### Looking through crystals of space group P-3m1 for the right Young's modulus

This search goes through 12 crystals of space group P-3m1 looking for a Young's modulus of 301 GPa, within 10 GPa. We run PET-MAD-S 1.6 in UPET on one candidate at a time. Here is the volume per atom of every candidate, as found in earlier calculations.

```
candidate	volume per atom (Å³)
ScTaP2	17.5
TaNb2C3	11.3
SrCaCd4Sb4	29.8
InAuPd2	17.3
K2AgI3	38.0
Ba2CaF6	17.7
Ge3Se2S	21.6
Cd6Te5Se	27.3
BaSrMg4Sb4	31.4
Li5AgCl6	17.6
TiAlMoC	13.6
Rb4TaGaF12	17.0
```

For crystals of space group P-3m1, past results suggest that a lower Young's modulus usually comes with a larger volume per atom. We pick candidates with that in mind.

The search opens with Ge3Se2S. Its Young's modulus is 90 GPa.

To bring the value up to the target, we chose a crystal with a smaller volume per atom, namely TaNb2C3 at 11.3 Å³. The result is 330 GPa.

The straight line through the last two results reaches the target at a volume per atom of about 12.5 Å³, so TiAlMoC, with 13.6 Å³, is next. It comes out at 265 GPa.

After three runs, we have not found the crystal we were looking for. The results and the search rule point to a volume per atom between 11.3 Å³ and 13.6 Å³, aiming at 301 GPa, yet no candidate left to try has a value there. Of everything computed, TaNb2C3 came closest with 330 GPa.